Locating the biaxial strain in its plane that yields a desired film height for GaTe (single layer)

The aim is a film height of 4.915 Å (tolerance 0.010 Å) for GaTe (single layer), to be reached by varying the biaxial strain in its plane. Calculations use PBEsol in VASP. Calculations are available only at 0, +1.5, +3 and +6 %.

The first run, at 0 %, gives 4.969 Å. The opening run at the edge of the range produced a value that is too high. With one side excluded, the search continues at +3 %, which yields 4.863 Å. Linear estimation from the two latest runs gives about +1.5 %. The nearest available setting is +1.5 %, which returns 4.917 Å. This lies within the tolerance, and the search ends after three runs.

The runs, in the order carried out, are collected in the following table.

```
strain (%)	height (Å)
0	4.969
3	4.863
1.5	4.917
```